# Selecting from films with (110) faces by ionisation energy

We look for a crystal with an ionisation energy of 8.020 eV within 0.100 eV among 16 films with (110) faces. Each candidate gets its own r2SCAN calculation in the unnamed code. We start from the mean nearest-neighbour distance of the candidates, which earlier calculations provide and the following table shows.

```json
[
  {"candidate": "Mg2V2O7(110)", "crystal structure": "C2/m", "film": "15.1 Å", "mean nearest-neighbour distance (Å)": 1.766},
  {"candidate": "NiWO4(110)", "crystal structure": "P2/c", "film": "7.1 Å", "mean nearest-neighbour distance (Å)": 1.861},
  {"candidate": "MgO(110)", "crystal structure": "rock salt", "film": "6.0 Å", "mean nearest-neighbour distance (Å)": 1.992},
  {"candidate": "Cu2SiS3(110)", "crystal structure": "Cmc2_1", "film": "16.3 Å", "mean nearest-neighbour distance (Å)": 2.157},
  {"candidate": "GaAlN2(110)", "crystal structure": "–", "film": "8 Å, Al at the surface", "mean nearest-neighbour distance (Å)": 2.039},
  {"candidate": "Mg2As2O7(110)", "crystal structure": "C2/m", "film": "15.5 Å", "mean nearest-neighbour distance (Å)": 1.742},
  {"candidate": "CuBSe2(110)", "crystal structure": "I-42d", "film": "9.3 Å", "mean nearest-neighbour distance (Å)": 2.112},
  {"candidate": "Pb7SeS6(110)", "crystal structure": "C2/m", "film": "8.3 Å", "mean nearest-neighbour distance (Å)": 2.714},
  {"candidate": "In2AsP(110)", "crystal structure": "I-42d", "film": "8.6 Å", "mean nearest-neighbour distance (Å)": 2.557},
  {"candidate": "YTaO4(110)", "crystal structure": "C2/c", "film": "4.7 Å", "mean nearest-neighbour distance (Å)": 1.933},
  {"candidate": "GaAlP2(110)", "crystal structure": "Pmc2_1", "film": "10.0 Å", "mean nearest-neighbour distance (Å)": 2.314},
  {"candidate": "SrCl2(110)", "crystal structure": "fluorite", "film": "12.2 Å", "mean nearest-neighbour distance (Å)": 2.963},
  {"candidate": "LaNbO4(110)", "crystal structure": "C2/c", "film": "9.8 Å", "mean nearest-neighbour distance (Å)": 1.951},
  {"candidate": "In2SbAs(110)", "crystal structure": "I-42d", "film": "11.2 Å", "mean nearest-neighbour distance (Å)": 2.684},
  {"candidate": "ThBaTe4(110)", "crystal structure": "C2/m", "film": "11.4 Å", "mean nearest-neighbour distance (Å)": 3.079},
  {"candidate": "InP(110)", "crystal structure": "zinc blende", "film": "16.6 Å", "mean nearest-neighbour distance (Å)": 2.540}
]
```

We let earlier results guide the choice: for films with (110) faces, the ionisation energy is mostly lower where the mean nearest-neighbour distance is larger.

The search begins with In2AsP(110) and obtains 5.297 eV.

We need a smaller mean nearest-neighbour distance and take Mg2As2O7(110), with 1.742 Å. It returns 7.989 eV.

With this the target 8.020 eV is reached, and this crystal is our answer. The search uses two runs.